### Which of the crystals that contain tantalum has the wanted degree of spin polarisation near the Fermi level?

Here the question is which of 15 crystals that contain tantalum has a degree of spin polarisation near the Fermi level of 86 %, within 3 %. To answer it, I calculate the degree of spin polarisation near the Fermi level with PBE in SIESTA, one crystal at a time. The table shows the mean nearest-neighbour distance of the candidates, taken from earlier calculations.

```
candidate  structure  mean nearest-neighbour distance (Å)
TaCoNiIr        Pmmm                               2.6320
TaRuPb2O6     P4/mmm                               2.1444
TiTaO4          Cmmm                               2.0152
TiTaO4         I-4m2                               2.0048
TiTaAl3Co       Amm2                               2.6993
Ta2CoRu       P4/mmm                               2.6931
Ca2TaRuO6     P4/mmm                               2.1014
TaCrN2        P4/mmm                               2.1345
TaFePb2O6     P4/mmm                               2.1364
Ba2TaMnO6     P4/mmm                               2.1614
TaRuO4          Cmmm                               2.0110
TiTaPb2O6     P4/mmm                               2.1609
TaVO4           Cmmm                               1.9988
TiTaO4         P-4m2                               1.9849
TaCo       CsCl type                               2.6690
```

I choose the next candidate using a trend from earlier results: in crystals that contain tantalum, a larger mean nearest-neighbour distance mostly comes with a lower degree of spin polarisation near the Fermi level. First I calculate TaFePb2O6, which gives 53 %. The value falls short of the target, so I move to TiTaO4 (P-4m2), whose mean nearest-neighbour distance of 1.9849 Å is smaller. The calculation gives 85 %. This crystal meets the requirement, so no further candidates need to be checked.